The question here is the strain along [001] under uniaxial stress at which the density of NiPt4Mo2Si5 (Pm) comes to 10.918 g/cm³, within 0.007 g/cm³. It is answered by calculations with PET-OMat-S in UPET. Calculations can be done at -2, -1, 0, +1 and +2 % and at no other setting.

The first value, obtained at +2 %, is 10.830 g/cm³.

It is known that stretching a crystal usually lowers its density. With the current value too low, the search continues at 0 %, which yields 10.900 g/cm³.

Moving in the same direction, since the last step did not go far enough, the next run at -1 % yields 10.933 g/cm³.

The search ends without a setting within the tolerance. Between -1 % and 0 %, which are adjacent, the result crosses 10.918 g/cm³, and -1 % comes closest with 10.933 g/cm³. Interpolating linearly between them gives roughly -0.5 %.